## Setting the lattice parameter a of ZrS3 (single layer) through the share of Zr replaced by Hf

At what share of Zr replaced by Hf does ZrS3 (single layer) reach a lattice parameter a of 3.594 Å, to within 0.002 Å? I run PBEsol calculations in Quantum ESPRESSO 7.5 to answer that. Keep in mind that the setup allows 0, 25, 50, 75 and 100 % and nothing else.

I start at 75 % and get 3.576 Å. The value lies below the target. To find the direction, I add a run at 100 %, which gives 3.567 Å. A straight line through the last two results points to about 25 %. I run 25 %, the closest setting available, and it gives 3.593 Å. That result is close enough to 3.594 Å, and the search ends after three runs.